Finding the thickness of a film with (001) faces that gives YN (rock salt) a chosen ionisation energy

The task: find the thickness of a film with (001) faces at which YN (rock salt) has an ionisation energy of 3.910 eV, within 0.003 eV. We calculate with HSE06@PBE in GPAW 26.7.0. The structures come from an earlier relaxation with PBE. Runs are available at 4.9, 7.4, 9.8 and 12.3 Å and at no other setting, so the answer must be one of these.

The first run, at 9.8 Å, gives 3.917 eV. The value lies above the target. A single run gives no direction, so we add a second run at 4.9 Å, which gives 3.661 eV.

The target lies between the results at 4.9 Å and 9.8 Å, so we run next at 7.4 Å, between the two. It gives 3.910 eV. This result meets the target within the tolerance, and the search ends.